## Tuning the band gap of Al5AsP4 (I-4) by biaxial strain in the (001) plane

A series of PBE calculations in PySCF was undertaken to establish the biaxial strain in the (001) plane at which the band gap of Al5AsP4 (I-4) lies within 0.010 eV of 1.419 eV. Structural relaxation had been carried out in advance with PBEsol, and the resulting geometries were used as given. Only the settings -3, -2, -1 and 0 % are open to calculation in the present work.

The initial run was made at 0 % and produced 1.604 eV. The first run used the setting at one end of the range, and its value came out too high. That leaves only the settings on one side, so -1 % is tried next. It gives 1.516 eV.

A linear estimate from the last two results places the target at about -2.1 %. The run was made at -2 %, the closest setting available, and yielded 1.425 eV. The tolerance is met, and the search is accordingly closed.